Target: a lattice parameter c of 6.287 Å for Sc2AlGaO6 (Cm), within 0.003 Å. Variable: pressure. Method: PBEsol in the unnamed plane-wave code. Runs can be made only at 0, 4, 8 and 12 GPa. Settings in between cannot be run.

Start at 0 GPa. Result: 6.354 Å.

Because pressure usually shortens the lattice parameters and the current value is too high, the next setting to try is 4 GPa. This yields 6.328 Å.

The last two runs define a straight line. It hits the target near 10.3 GPa. The run at 12 GPa, the nearest setting, gives 6.287 Å.

The target was 6.287 Å. This result is within the tolerance, so the search ends.